At which strain along [100] under uniaxial stress does the volume per atom of Si4Sn3C (Pm) reach 22.18 Å³, within 0.01 Å³? Calculations with r2SCAN in VASP answer this. Only the values 0, +0.8, +1.6 and +2.4 % can be sampled in the calculations.

The first run, at 0 %, gives 21.96 Å³. The last value was too low. It is known that stretching a crystal usually gives it more volume. This points to +0.8 % as the next setting. The run gave 22.03 Å³.

The last two runs, joined by a straight line, point to about +2.51 %. At +2.4 %, the nearest available setting, the result is 22.18 Å³. The result is within the tolerance, so the search stops. In total we made three runs.

The runs are collected in the table that follows, in the order they were carried out.

```
strain (%)  volume per atom (Å³)
0                          21.96
0.8                        22.03
2.4                        22.18
```